Which biaxial strain in the (0001) plane gives Al2Ni (CdI2 type) the wanted volume per atom

Runs with PBEsol in SIESTA 5.4.2 were used to locate the biaxial strain in the (0001) plane at which the volume per atom of Al2Ni (CdI2 type) equals 13.85 Å³ to within 0.02 Å³. Calculations can only be done at 0, +0.5, +1 and +1.5 %.

At 0 %, the first calculation gives 13.52 Å³. So far the value is too low. The next setting follows from the fact that stretching a crystal usually gives it more volume, which points to +1 %. Its result is 13.74 Å³.

From the last two runs, a linear estimate lands at about +1.50 %. At +1.5 %, the closest setting available, the result is 13.85 Å³. This is close enough to 13.85 Å³, and the search ends after three runs.

Here are all the runs described above, in the order they were made:

| strain (%) | volume per atom (Å³) |
|---|---|
| 0 | 13.52 |
| 1 | 13.74 |
| 1.5 | 13.85 |